At which biaxial strain in the (001) plane does the volume per atom of Al4SbAs2P (I-4) come to 23.97 Å³, within 0.03 Å³? Calculations with PBEsol, run in VASP 6.6.1, are used to find out. Results can only be obtained for 0, +0.8, +1.6 and +2.4 %.

The first run, at 0 %, gives 23.71 Å³.

At this stage the result is too low. It is known that stretching a crystal usually gives it more volume, so the search moved to +1.6 %, which gave 24.06 Å³.

Between 0 % and +1.6 % the value must pass the target. At +0.8 %, in between, the result is 23.89 Å³.

The search ends without a match. Settings +0.8 % and +1.6 % are neighbours whose results bracket 23.97 Å³, yet both fall outside the tolerance. Of the two, +0.8 % comes closest at 23.89 Å³. Linear interpolation puts the target at roughly +1.18 %.